# Which of the crystals that contain arsenic has the wanted band gap

The target is a band gap of 1.890 eV, within 0.070 eV. There are 12 crystals that contain arsenic to choose from. Candidates are calculated one by one, using HSE03 in the unnamed plane-wave code. These calculations used fixed structures. They had been relaxed earlier with PBEsol. The mean atomic mass is already available for all candidates. The table gives it.

| candidate | mean atomic mass (u) |
|---|---|
| Ga4SbAs3 (P-43m) | 78.18 |
| CeCrAsS (P4/nmm) | 74.77 |
| Al5As3P2 (R3m) | 42.16 |
| In2AsP (R3m) | 83.88 |
| Al2InAs3 (I-4m2) | 65.59 |
| AlIn3Sb3As (R3m) | 101.46 |
| AlGa5BiAs5 (P3m1) | 79.93 |
| Sc4AlGaAs6 (P3m1) | 60.51 |
| Ag2As2Se3S3 (Cm) | 69.87 |
| CePdAs (P6_3/mmc) | 107.15 |
| Ga2InAs3 (I-4m2) | 79.84 |
| VAsBr (Cmmm) | 68.59 |

Earlier results for crystals that contain arsenic show a trend. Those with a higher mean atomic mass mostly have a smaller band gap. This guides the choice.

The search begins with Al2InAs3. The band gap is 1.737 eV. Too low. The next candidate needs a lower mean atomic mass. That is Sc4AlGaAs6, at 60.51 u. Its result is 1.411 eV. This step went the wrong way. Sc4AlGaAs6 was chosen for its mean atomic mass, but the result moved away. The mean atomic mass alone does not decide. The search continues. Since the value is too low, we choose Al5As3P2, with a lower mean atomic mass of 42.16 u. The calculation gives 1.854 eV. The value lies within the tolerance. The crystal we wanted has been found.